I want to find the pressure at which LaS (rock salt) has a Fermi velocity of 7.440 ×10⁵ m/s, to within 0.020 ×10⁵ m/s. The runs use PBEsol in Quantum ESPRESSO. Runs are possible only at the following settings: 0, 1.5, 3, 4.5 and 6 GPa.

First run: at 3 GPa, the value is 7.555 ×10⁵ m/s.

Too high so far. Since a single run gives no direction, a second one follows at 1.5 GPa, with 7.446 ×10⁵ m/s.

That is close enough to the target of 7.440 ×10⁵ m/s, and the search stops after two runs.